### Searching crystals of three elements for a target band gap

The aim is to find which of 12 crystals of three elements has a band gap of 2.22 eV to within 0.20 eV. Candidates are taken one at a time and calculated with GLLB-SC in GPAW. Structural relaxation was done beforehand with r2SCAN. Below are the candidates together with their known mean atomic mass.

| candidate | structure | mean atomic mass (u) |
|---|---|---|
| MgZn2Te3 | Cm | 89.6 |
| ZnCd2Se3 | I-4m2 | 87.9 |
| Pb2TeSe | Cm | 155.2 |
| K4HgP2 | R-3m | 59.8 |
| HfTiO4 | Cm | 48.4 |
| Sc3AlN4 | P-43m | 27.2 |
| HfTi3O8 | Immm | 37.5 |
| Hf3TiO8 | I-42m | 59.3 |
| GeC3O8 | C2 | 19.7 |
| NaInTe2 | I4/mcm | 98.3 |
| Si2SnO6 | C222 | 30.1 |
| KTaO3 | cubic perovskite | 53.6 |

In crystals of three elements, as earlier results show, the band gap mostly decreases as the mean atomic mass becomes higher. This served as our guide in the search.

1. The first candidate is Hf3TiO8, and its band gap comes out as 5.68 eV.
2. Too high, so we move to a higher mean atomic mass. The candidate NaInTe2 has 98.3 u and gives 1.51 eV.
3. The next candidate is chosen with a straight line through the last two results, which meets the target at a mean atomic mass of about 91.7 u. This is closest to MgZn2Te3 (89.6 u), which gives 2.13 eV.

This crystal is the one the search was after. Finding it took three runs in total.